The question taken up next concerns ZnS (wurtzite): which shear strain between [1-100] and [11-20] gives it a minimum direct gap of 2.73 eV, to within 0.01 eV? It is settled by calculations with r2SCAN in VASP. Calculations are available at 0, +1.2, +2.4 and +3.6 % and at no other settings.

Starting at 0 % gives a value of 2.79 eV. Too high a value from the first run, made at the end of the available range, leaves only one direction open. The next run therefore uses +2.4 % and gives 2.73 eV. The target of 2.73 eV is thereby met within the tolerance, after two runs in all.